### Finding the biaxial strain in the (001) plane at which C (diamond) reaches a target minimum direct gap

We search for the biaxial strain in the (001) plane at which the minimum direct gap of C (diamond) equals 5.51 eV within 0.01 eV, using PBE in VASP 6.6.1. Runs can only be done at -1.5, -1, -0.5 and 0 %. Nothing in between is available.

The search begins at 0 %, with a result of 5.57 eV. With the first run at an extreme setting giving too high a value, there was only one way to go, and −1 % was run next, giving 5.51 eV. The target of 5.51 eV is met within the tolerance, and the search finishes after two runs.